The question is at which biaxial strain in the (0001) plane the Fermi velocity of MoP (WC type) reaches 6.412 ×10⁵ m/s, within 0.050 ×10⁵ m/s. We answer it with PBE calculations in GPAW 26.7.0. Any run has to use one of -2, -1, 0, +1 and +2 %. Settings in between are not available.

Run one, at -1 %: 6.151 ×10⁵ m/s. Too low, and with a single point the direction is unclear. A second run at -2 % gives 6.384 ×10⁵ m/s. This is close enough to 6.412 ×10⁵ m/s, within the tolerance. The search ends after two runs.